Which of 11 crystals that contain arsenic has an estimated Vickers hardness of 1.55 GPa, within 0.08 GPa? You calculate the estimated Vickers hardness for one candidate at a time with CHGNet 0.3.0 in the chgnet package.

The table below lists the mean nearest-neighbour distance of each candidate, taken from earlier calculations.

| candidate | mean nearest-neighbour distance (Å) |
|---|---|
| InAs (wurtzite) | 2.68 |
| GaInAs2 (P3m1) | 2.54 |
| AlAs (zinc blende) | 2.48 |
| Ga4As3P (P-43m) | 2.42 |
| Al2BAs3 (P3m1) | 2.29 |
| Ga3InAs4 (P-43m) | 2.53 |
| GaAs (wurtzite) | 2.47 |
| Ga4Sb3As (P-43m) | 2.59 |
| AlAs (wurtzite) | 2.48 |
| BAs (zinc blende) | 2.10 |
| Ga2BAs3 (P3m1) | 2.28 |

Earlier results for crystals that contain arsenic show that a larger mean nearest-neighbour distance mostly goes with a lower estimated Vickers hardness. We use this to choose the next candidate. First you compute BAs and get 3.24 GPa. To bring the value down, you take Ga4As3P, with a larger mean nearest-neighbour distance (2.42 Å), and obtain 1.32 GPa. The result lies below the target. You move to a smaller mean nearest-neighbour distance and pick Al2BAs3 (2.29 Å), which yields 1.84 GPa. After three runs, the search stops. The results and the search rule put the mean nearest-neighbour distance of the wanted crystal between 2.29 Å and 2.42 Å. No untried candidate falls in this window, so the search returns no crystal. Of all results, Ga4As3P comes closest, with 1.32 GPa.